Searching crystals of space group R-3m for a target elastic constant C12

This search goes through 12 crystals of space group R-3m looking for an elastic constant C12 of 50.18 GPa, within 5.00 GPa. We run PBEsol in VASP on one candidate at a time.

The table below collects the mean nearest-neighbour distance of each candidate, taken from earlier calculations.

```
candidate  mean nearest-neighbour distance (Å)
Cs2BrCl                                  3.497
MgPb3S4                                  2.836
CuBiO2                                   1.948
KYSe2                                    2.960
YAgS2                                    2.729
CsLaCl4                                  2.922
TiSiN2                                   1.975
NbAlC2                                   2.172
YGaN2                                    2.249
Ga4C3                                    2.005
CsInS2                                   2.849
GaInAs2                                  2.703
```

Earlier results for crystals of space group R-3m show that those with a larger mean nearest-neighbour distance mostly have a lower elastic constant C12. We use this to guide the choice.

Our first calculation, for CsInS2, gives 35.34 GPa. To bring the value up to the target, we chose a crystal with a smaller mean nearest-neighbour distance, namely GaInAs2 at 2.703 Å. The result is 53.44 GPa. So this is the crystal we were looking for, and the search ends after two runs.